Our candidates are 11 crystals that contain nitrogen. The goal is a minimum direct gap of 3.42 eV, within 0.10 eV. Each calculation uses WC in FLEUR and covers one crystal. Before these calculations, the structures had been relaxed with PBEsol. Here is the mean atomic mass of each candidate. These values are already known.

```
candidate,structure,mean atomic mass (u)
Y2ScInN4,R-3m,49.20
YIn2N3,Immm,60.09
La2ScAlN4,R3m,50.72
Sc5InN6,P2/m,35.30
YSc3InN5,R3m,40.86
YAl2InN4,P3m1,39.21
Si3N4,P6_3/m,20.04
Sb4N3F3,C2/m,58.61
YAl2InN4,R3m,39.21
YAlN2,P-4m2,35.98
Al2GaN3,I4/mmm,27.62
```

We can lean on earlier results for crystals that contain nitrogen. In those, crystals with a higher mean atomic mass mostly had a smaller minimum direct gap. The choice follows this trend.

First up is Y2ScInN4, with a minimum direct gap of 1.44 eV.

This is too low, so we go to a crystal with a lower mean atomic mass. That is Al2GaN3, with 27.62 u. Its result is 3.44 eV.

So the search ends here, after two runs. This is the crystal we wanted.